Crystals that contain copper: screening for a given density

This page records a search among 11 crystals that contain copper for a density of 10.914 g/cm³ (tolerance 0.200 g/cm³). Calculations were done one by one with r2SCAN in the unnamed code.

The candidates, with their known mean atomic mass:

| candidate | structure | mean atomic mass (u) |
|---|---|---|
| MgCd3Cu2O6 | P31m | 49 |
| Nb2CoCu | P4/mmm | 77 |
| Na2CuPS4 | I-4 | 34 |
| CuAgRu2 | Pmmm | 93 |
| TaAl3Cu2 | P4mm | 65 |
| Co2CuBiO4 | C2/m | 57 |
| AlCu2W | P4/mmm | 84 |
| CuSiO3 | Imm2 | 28 |
| CaCu2Sn2 | I4/mmm | 81 |
| SrCu2O3 | Pmmn | 44 |
| Nd2CuO4 | I4/mmm | 59 |

I chose the next candidate using a trend from earlier results for crystals that contain copper: where the mean atomic mass is higher, the density is mostly higher as well.

The search starts at SrCu2O3, whose density is 5.513 g/cm³.

Too low. I moved to CuAgRu2, whose mean atomic mass is higher at 93 u, and got 10.962 g/cm³.

That is close enough to 10.914 g/cm³, so the search ends with this crystal.